At which biaxial strain in the (0001) plane does the minimum direct gap of Li2NbBiO6 (R-3) come to 1.460 eV, within 0.020 eV? Calculations with PBE in Quantum ESPRESSO answer the question. For this question, the data set offers runs at 0, +1.5, +3 and +4.5 % and nowhere else.

At +1.5 %, the first calculation yields 1.384 eV. The value lies below the target. A single run cannot tell the direction, so we try +4.5 % next and obtain 1.086 eV. The last step goes the wrong way, so the next run moves to the other side, at 0 %. It gives 1.465 eV. This lies within the tolerance, so the search stops.